We seek the share of S replaced by Se at which PbS (rock salt) has a density of 8.37 g/cm³ (tolerance 0.03 g/cm³). The density is calculated with PBEsol, using VASP. The runs are restricted to 0, 25, 50, 75 and 100 %, and no other settings are available.

At 75 % the result is 8.20 g/cm³. Since the result falls short of the target and one run gives no direction, we next try 25 % and obtain 7.89 g/cm³. The last step went the wrong way, so we go to 100 %, on the other side. It gives 8.36 g/cm³. Result: 100 % gives 8.36 g/cm³, which meets the target. Three runs were needed in all.